Screening sheets that contain chromium for a target maximum atomic spin moment

We search 8 sheets that contain chromium for a maximum atomic spin moment of 2.366 μB, within 0.010 μB. One candidate is calculated at a time, with PBE in GPAW.

For each candidate, the density of states near the Fermi level is known from earlier calculations. The table shows these values.

```
candidate,DOS within 0.2 eV of the Fermi level (states/eV per atom)
CrPTe4,0.3
CrSe2,0.8
NbCrSe4,0.4
CrMoPb2Te6,0.7
CrCoS2Br2,0.2
CrMoGe2S6,0.4
CrSeS,0.7
CrTe2,0.6
```

In earlier results for sheets that contain chromium, the density of states near the Fermi level and the maximum atomic spin moment mostly move in opposite directions. A higher density of states near the Fermi level points to a smaller maximum atomic spin moment. This guides the search. Candidate 1 is NbCrSe4, with a result of 2.419 μB. The result is above the target. Next is CrTe2, whose density of states near the Fermi level is higher, at 0.6 states/eV per atom. It gives 2.539 μB. The result for CrTe2 does not follow the rule of thumb. So density of states near the Fermi level does not explain everything. The search continues. Since the value is too high, CrSe2 is calculated next, its density of states near the Fermi level (0.8 states/eV per atom) being higher. The result is 2.363 μB. This is the one that was looked for. The search stops after three runs.